## Finding the thickness of a film with (001) faces that gives PbS (rock salt) the wanted ionisation energy

The question was at which thickness of a film with (001) faces the ionisation energy of PbS (rock salt) reached 4.684 eV, within 0.010 eV. I answered it with calculations using HSE06@PBE in GPAW 26.7.0. Before these runs, the structures had already been relaxed with PBEsol. The set of settings open to calculation was 5.9, 8.8, 11.8 and 14.7 Å, and nothing else.

I started at 14.7 Å, which gave 4.495 eV. The result from the first run, made at an end setting, was too low. Because no setting existed past that end, the search could only continue in one direction, and 11.8 Å gave 4.659 eV. The step was in the right direction but too small. Going further to 8.8 Å gave 4.686 eV. The result was within the tolerance, which ended the search after three runs.